The question here is at which share of Sn replaced by Hf the volume per atom of Sn4TeSe2S5 (Cm) reaches 26.550 Å³, within 0.030 Å³. We answer it with PBE calculations in the unnamed plane-wave code. The list of possible settings is short: 0, 25, 50, 75 and 100 %. Nothing outside that list can be run.

The first run is at 50 %, and it gives 26.366 Å³. Too low so far, and one run doesn't tell us the direction. We try 25 % next and get 26.545 Å³. Close enough, so no further runs are needed.